This search asks which of 13 crystals that contain caesium reaches a minimum direct gap of 1.782 eV, within 0.100 eV. We use PBE in Quantum ESPRESSO 7.5 and calculate one candidate at a time.

To guide the search, we can use the mean atomic mass of each candidate, which is already known and given in the table.

\begin{tabular}{lrr}
\hline
candidate & structure & mean atomic mass (u) \\
\hline
CsAuC2N2 & R-3 & 63.65 \\
Cs5ICl4 & P4/mmm & 93.33 \\
Cs2SnPbI6 & P4/mmm & 135.31 \\
CsK3Cl4 & R-3m & 49.00 \\
CsScTeSe & Fmmm & 96.11 \\
CsNaCl2 & R-3m & 56.70 \\
CsLiNb2O6 & R3 & 42.17 \\
CsKPdBr4 & Pmmm & 85.43 \\
Cs2Ge2Br3Cl3 & P-4m2 & 75.71 \\
Cs2BiPO4 & C2 & 71.22 \\
CsCdF3 & cubic perovskite & 60.46 \\
CsFeS2 & Immm & 63.22 \\
Cs2RbLaCl6 & Fm-3m & 70.29 \\
\hline
\end{tabular}

A useful guide here comes from earlier results for crystals that contain caesium. In these, a higher mean atomic mass is mostly found together with a smaller minimum direct gap, and we chose candidates accordingly. We begin the search with CsK3Cl4 and obtain a minimum direct gap of 4.936 eV. That is too high. The next candidate should have a higher mean atomic mass, so we choose CsScTeSe, with 96.11 u, and obtain 1.802 eV. This crystal fulfils the target of 1.782 eV. It is the one we were looking for, found after two runs.